Tuning the minimum direct gap of ZnSiS3 (R3c) by strain along [0001] under uniaxial stress

The aim was to find the strain along [0001] under uniaxial stress at which the minimum direct gap of ZnSiS3 (R3c) came to 0.26 eV, within 0.01 eV. The runs used PBE in VASP. Only a fixed set of settings was available for the simulations: -1, 0, +1 and +2 %.

Starting at -1 %, the calculation returned 0.53 eV.

An extreme setting opened the search and produced a value above the target. The next step therefore went the only way left, to 0 %, where the result was 0.45 eV.

A straight line through the last two runs reached the target at about +2.4 %. The nearest available setting was +2 %, which gave 0.26 eV.

With that, the target of 0.26 eV was met, and the search stopped.